### A target minimum direct gap among crystals of space group R3m

Here are 10 crystals of space group R3m. We want one whose minimum direct gap comes to 0.82 eV, within 0.10 eV. Candidates are calculated one after another with r2SCAN+rVV10 in VASP. Before these calculations, the structures had already been relaxed with PBEsol. We already know the mean atomic mass of all candidates. Here it is:

```
candidate    mean atomic mass (u)
GaCuTeS                     73.23
Ga2AsP                      61.34
Rb2TeBr3Cl3                 71.62
Cd4Te3Se                   113.93
AlIn4P5                     64.11
Ca3AsPO8                    27.24
Ca3SbPO8                    30.84
Na2TeBr3Cl3                 57.74
K2TeBr3Cl3                  61.32
Cs2TeBr3Cl3                 82.16
```

The choice of candidates draws on a trend seen in crystals of space group R3m. There, a higher mean atomic mass mostly goes with a smaller minimum direct gap.

Starting with Ca3AsPO8, we get 5.11 eV. That is too high, so the next candidate should have a higher mean atomic mass. The choice is Cd4Te3Se, whose mean atomic mass is 113.93 u. It gives 0.78 eV. This crystal is the one the search was looking for.